## Tuning the mean nearest-neighbour distance of WMoO6 (P2_1/m) by pressure

To find the pressure that brings the mean nearest-neighbour distance of WMoO6 (P2_1/m) to 1.809 Å (within 0.001 Å), a series of PBE calculations was run in VASP 6.6.1. Only the following settings can be checked: 0, 4, 8 and 12 GPa.

A first calculation at 8 GPa returns 1.814 Å. The value so far is too high. Since pressure usually brings the atoms closer together, the next run moves to 12 GPa, which gives 1.809 Å. Since this is within tolerance, the search ends after two runs.